### Search over biaxial strain in the (001) plane for a target volume per atom of TiSnPb2O6 (P4mm)

To find out which biaxial strain in the (001) plane brought the volume per atom of TiSnPb2O6 (P4mm) to 14.74 Å³ (within 0.02 Å³), I did a series of calculations in UPET 0.3.1 with PET-OMat-S. Runs were possible at -4.5, -3, -1.5 and 0 % and at no other settings.

At -1.5 %, the first result was 14.23 Å³. Too low, and one point was not enough to know the direction. A second run at -4.5 % gave 14.77 Å³. The target lay between the results at -4.5 % and -1.5 %, so the next run was at -3 %, between the two. It gave 14.69 Å³. I stopped once it was clear that no setting would work. -4.5 % and -3 % are neighbours, and their results enclosed 14.74 Å³, but neither came within the tolerance. A straight line through the two results crosses the target at about -3.9 %. The closest actual result was 14.77 Å³, for -4.5 %.

Here are all the runs described above, in the order I ran them:

| strain (%) | volume per atom (Å³) |
|---|---|
| -1.5 | 14.23 |
| -4.5 | 14.77 |
| -3 | 14.69 |